**Finding a chosen elastic constant C44 in one of the crystals with the Heusler structure**

Which of 10 crystals with the Heusler structure has an elastic constant C44 of 6 GPa, within 1 GPa? The elastic constant C44 is calculated for one candidate at a time, with PBE in VASP. For each candidate, the mean nearest-neighbour distance is already known from earlier calculations. The values are:

<table>
<tr><th>candidate</th><th>mean nearest-neighbour distance (Å)</th></tr>
<tr><td>Li2CdPb</td><td>2.97</td></tr>
<tr><td>ZrAlCu2</td><td>2.71</td></tr>
<tr><td>Li2AlTl</td><td>2.87</td></tr>
<tr><td>LiAg2Sn</td><td>2.89</td></tr>
<tr><td>CsRbAu2</td><td>3.72</td></tr>
<tr><td>Sc2AgAu</td><td>2.96</td></tr>
<tr><td>Li2LaAl</td><td>3.02</td></tr>
<tr><td>CuAg2Sn</td><td>2.87</td></tr>
<tr><td>MgScAg2</td><td>2.93</td></tr>
<tr><td>LiCd2Ru</td><td>2.81</td></tr>
</table>

The search relies on earlier results for crystals with the Heusler structure. In these, the elastic constant C44 is mostly lower where the mean nearest-neighbour distance is larger.

Candidate 1 is Sc2AgAu. The calculated elastic constant C44 is 46 GPa. That is too high. Next comes a crystal with a larger mean nearest-neighbour distance: CsRbAu2, at 3.72 Å. It gives 6 GPa. This crystal fits. The search is complete after two runs.